Here we search for the pressure that gives C (P6_3/mmc) a mean nearest-neighbour distance of 1.540 Å, within 0.001 Å, using LCBOP in LAMMPS 22 Jul 2025. Keep in mind that runs can be done at 0, 2, 4, 6 and 8 GPa and nowhere in between.

The first run, at 0 GPa, gives 1.544 Å.

The value is too high. Since pressure usually brings the atoms closer together, the next setting to try is 2 GPa, which gives 1.542 Å.

A straight line through the last two runs reaches the target at about 4.0 GPa. The nearest available setting is 4 GPa, which gives 1.540 Å.

This meets the target within the tolerance, and the search ends.

The table below lists all runs described above, in the order in which they were made.

```
pressure (GPa)  mean nearest-neighbour distance (Å)
0                                             1.544
2                                             1.542
4                                             1.540
```